Task: among 17 crystals of space group P4/nmm, find one with an elastic constant C13 of 45.9 GPa, within 6.0 GPa. I compute one candidate at a time, using MACE-MPA-0 in MACE.

From previous calculations, the candidates have the following volumes per atom:

| candidate | volume per atom (Å³) |
|---|---|
| NaLaSO | 20.0 |
| CoPd2IrGe2 | 15.1 |
| TaSiP | 14.9 |
| CrWN | 10.9 |
| CuSnO2 | 16.5 |
| LiNdSO | 16.9 |
| NbCr2WN2 | 11.0 |
| ZrNbCN | 11.8 |
| VMnP | 11.8 |
| NaCdSi | 24.2 |
| KLaHfO4 | 16.2 |
| WO3 | 14.5 |
| YScSb | 25.9 |
| FeRu | 12.8 |
| MoSiAs | 15.5 |
| BaMgGa | 31.7 |
| VAu | 15.5 |

Among crystals of space group P4/nmm, a larger volume per atom has mostly gone with a lower elastic constant C13 in earlier results. This guides my choice.

I start with MoSiAs. Its elastic constant C13 comes out at 131.8 GPa. The result is above the target, so the next pick has a larger volume per atom. That is NaCdSi, with 24.2 Å³, and it gives 27.4 GPa. That is below the target. Next is NaLaSO, with a smaller volume per atom of 20.0 Å³. Result: 36.8 GPa. The last two results, joined by a straight line, point to a volume per atom of about 15.9 Å³. I pick KLaHfO4, at 16.2 Å³, and get 57.9 GPa. A straight line through the last two results puts the target at a volume per atom of about 18.4 Å³. Of those left, LiNdSO comes nearest, at 16.9 Å³. It gives 44.9 GPa. So this is the one, and I stop here.